# Screening crystals of space group I-4m2 by effective electron mass

The task is to find which of 14 crystals of space group I-4m2 has an effective electron mass of 0.435 mₑ, to within 0.020 mₑ. Calculations with PBE in GPAW give the effective electron mass of one candidate at a time.

Earlier calculations supply the band gap for all candidates, and the table below lists them.

<table>
<tr><th>candidate</th><th>band gap (eV)</th></tr>
<tr><td>Al2GaSbAs2</td><td>0.8</td></tr>
<tr><td>Ga2InN3</td><td>0.5</td></tr>
<tr><td>ZrSi2GeO8</td><td>1.2</td></tr>
<tr><td>MgZn2Se2S</td><td>1.8</td></tr>
<tr><td>ZrHfGe2O8</td><td>4.0</td></tr>
<tr><td>AlTlH4</td><td>2.3</td></tr>
<tr><td>GaIn2P3</td><td>0.6</td></tr>
<tr><td>TaInSi2O8</td><td>3.6</td></tr>
<tr><td>AlIn2P3</td><td>1.2</td></tr>
<tr><td>Al2GaSb3</td><td>0.6</td></tr>
<tr><td>CsRb2KI2Br2</td><td>3.8</td></tr>
<tr><td>Hf2SiGeO8</td><td>4.7</td></tr>
<tr><td>Al2BAsP2</td><td>0.7</td></tr>
<tr><td>HfSi2GeO8</td><td>1.3</td></tr>
</table>

For crystals of space group I-4m2, earlier results link a larger band gap to a larger effective electron mass in most cases, and the search relies on this link. The search starts with TaInSi2O8, whose effective electron mass comes out at 1.483 mₑ. The value lies above the target, and Ga2InN3, with a smaller band gap of 0.5 eV, comes next. The calculation yields 0.066 mₑ. From the last two results, a linear estimate places the target at a band gap of about 1.3 eV. We choose HfSi2GeO8, whose band gap of 1.3 eV is nearest, and obtain 0.352 mₑ. To raise the result, the next candidate is MgZn2Se2S, whose band gap of 1.8 eV is larger. It gives 0.150 mₑ. Against expectation, MgZn2Se2S lands further from the target. The band gap alone does not govern the result, so we keep searching. Since the value is too low, the search moves to AlTlH4, whose band gap is larger at 2.3 eV. Its result is 0.439 mₑ. This crystal is the one the search looks for, so the search ends.